Finding the pressure that gives NbPI (P-6m2) a target density

Target: a density of 5.80 g/cm³ for NbPI (P-6m2), within 0.10 g/cm³. The pressure is varied. Runs use rev-vdW-DF2 in Quantum ESPRESSO 7.5. Runs are available only at 0, 0.5, 1, 1.5 and 2 GPa.

The search starts at 0 GPa. The result is 5.50 g/cm³. The value is too low, and pressure raises the density. So 1 GPa comes next. It gives 6.20 g/cm³. A linear estimate from the last two runs puts the target at about 0.43 GPa. The next run is at 0.5 GPa, the nearest setting. Result: 5.58 g/cm³. Settings 0.5 GPa and 1 GPa bracket the target of 5.80 g/cm³. Both miss the tolerance. 0.5 GPa comes closest, with 5.58 g/cm³. The target would be reached at about 0.68 GPa on a straight line between them.